The search covers 14 crystals of 5 elements. The goal is a maximum zone-centre phonon frequency without LO shift of 3465.58 cm⁻¹, within 50.00 cm⁻¹. One by one, candidates get an rVV10 calculation in the unnamed plane-wave code. For each candidate, the mean nearest-neighbour distance comes from earlier calculations. They are listed here.

```
candidate      structure  mean nearest-neighbour distance (Å)
Ag2C2SN2O             Pm                                1.485
Te2H3C4NO            P-1                                1.379
H2C9S2I2N2           P-1                                1.427
SrZrSnPbO6         F-43m                                2.244
PH2C8OF3             P-1                                1.320
CuH12C4N20F2        P4nc                                1.219
H2C6S2I2O            P-1                                1.439
PH2SeC8F3            P-1                                1.363
HC5SIO            P2_1/c                                1.406
NiH12C12N2Cl4        P-1                                1.287
H2SeC10O2F4          P-1                                1.331
CuH12C4I2N20        P4nc                                1.257
CuH12C4Br2N20       P4nc                                1.247
HgH4C3NF2            P-1                                1.439
```

Among crystals of 5 elements, a larger mean nearest-neighbour distance mostly goes with a lower maximum zone-centre phonon frequency without LO shift, according to earlier results. The search uses this to pick the next candidate.

The first candidate is H2C9S2I2N2. Its maximum zone-centre phonon frequency without LO shift comes out at 3104.72 cm⁻¹.

Too low. NiH12C12N2Cl4 has a smaller mean nearest-neighbour distance, namely 1.287 Å, so it comes next. It gives 3159.33 cm⁻¹.

That falls short. Next is CuH12C4Br2N20, whose mean nearest-neighbour distance is smaller at 1.247 Å. The calculation yields 3459.19 cm⁻¹.

The answer is CuH12C4Br2N20. Its result, 3459.19 cm⁻¹, meets the target after three runs.